The target is a volume per atom of 9.69 Å³ for In2O3 (R-3c), with a tolerance of 0.20 Å³. The setting varied is the share of In replaced by Ga. Each run uses PBEsol in Quantum ESPRESSO. The set of possible settings was limited to 0, 25, 50, 75 and 100 %.

The first run, at 75 %, gives 10.39 Å³.

The value exceeds the target. A second run at 25 % is needed to find the direction. It yields 11.92 Å³.

Fitting a straight line to the last two runs points to about 98 %. We take 100 % as the nearest option. The result is 9.69 Å³.

The tolerance is met, and the search stops after three runs.